Finding a crystal with a chosen band gap among crystals that contain aluminium

Among 15 crystals that contain aluminium, we look for one whose band gap comes to 1.9 eV, allowing 0.1 eV either way. We calculate the band gap with PBE in Elk, one crystal at a time. The atomic positions and cell shapes come from an earlier relaxation with LDA. Before we start, it helps to look at the known mean atomic mass of each candidate, listed below.

| candidate | structure | mean atomic mass (u) |
|---|---|---|
| AlBAs2 | R3m | 46.91 |
| AlP | wurtzite | 28.98 |
| Ta6AlAg | Pm-3 | 152.57 |
| GaAlP2 | P3m1 | 39.66 |
| Al3As2P | I-4m2 | 43.63 |
| Al3Co | Cu3Au type | 34.97 |
| Al2AsP | P-4m2 | 39.96 |
| AlN | wurtzite | 20.49 |
| Al2SbAs | R3m | 62.66 |
| TaAlO4 | P-4m2 | 45.32 |
| Al3As2P | P3m1 | 43.63 |
| AlCo | CsCl type | 42.96 |
| Al4AsP3 | Amm2 | 34.47 |
| Al2NiRu | P4/mmm | 53.43 |
| AlCo3 | Cu3Au type | 50.95 |

Let us use what is already known about crystals that contain aluminium. For these crystals, earlier results show that a higher mean atomic mass mostly comes with a smaller band gap, and this helps us decide which candidate to try.

We begin the search with AlCo3. The result is 0.0 eV.

Too low, so next comes AlN with a lower mean atomic mass of 20.49 u, giving 4.4 eV.

The last two results define a straight line, and that line meets the target at a mean atomic mass of about 37.80 u. Of the remaining candidates, GaAlP2, with 39.66 u, is the best match. It gives 1.5 eV.

If we draw a straight line through the last two results, it reaches the target at a mean atomic mass of roughly 37.02 u. The closest remaining candidate is Al3Co (34.97 u), which gives 0.0 eV.

With Al3Co, the value went the wrong way, even though the rule of thumb suggested otherwise. This shows that the mean atomic mass alone does not decide the result. The search goes on. Since the value is too low, a crystal with a lower mean atomic mass is chosen next. This is AlP, with 28.98 u, and it gives 1.9 eV.

We can stop here: this crystal meets the target of 1.9 eV.